# Choosing the thickness of a film with (11-20) faces that gives Ga2InAs2P (P3m1) a wanted ionisation energy

At which thickness of a film with (11-20) faces does the ionisation energy of Ga2InAs2P (P3m1) come to 4.99 eV, within 0.02 eV? This is answered with calculations in VASP, using PBE. We can run calculations at the following settings only: 4.1, 6.2, 8.2 and 10.3 Å.

We begin with a run at 6.2 Å. This gives 5.10 eV.

This is too high. With one run, the right direction is unknown. The second run uses 10.3 Å. Its result is 4.99 eV. The result falls inside the tolerance. The search is complete.